## Finding the biaxial strain in the (001) plane that gives Si5C3 (P-43m) a set volume per atom

Using GPAW with PBE, we change the biaxial strain in the (001) plane for Si5C3 (P-43m) until its volume per atom lies within 0.1 Å³ of 12.2 Å³. Calculations are limited to the settings -3, -1.5, 0, +1.5 and +3 %.

We start at 0 % and obtain 12.7 Å³. The current result is too high. Because stretching a crystal usually gives it more volume, the step goes to −3 %. It gives 12.2 Å³. That meets the target 12.2 Å³ within the tolerance. Search complete after two runs.